At which strain along [001] under uniaxial stress does the transverse strain of Al2O3 (C2/m) come to -0.3 %, within 0.1 %? Runs with PET-OMAD-S in UPET were made to find out. The set of settings was fixed in advance at -2, -1, +1 and +2 %, so runs could be made at these values only.

The first run, at -2 %, gave 0.6 %. The next setting, +1 %, was chosen on the side indicated by the fact that a crystal that is stretched in one direction usually shrinks across it, as the value so far was too high. It gave -0.3 %. This was close enough to -0.3 %, and the search was closed after two runs.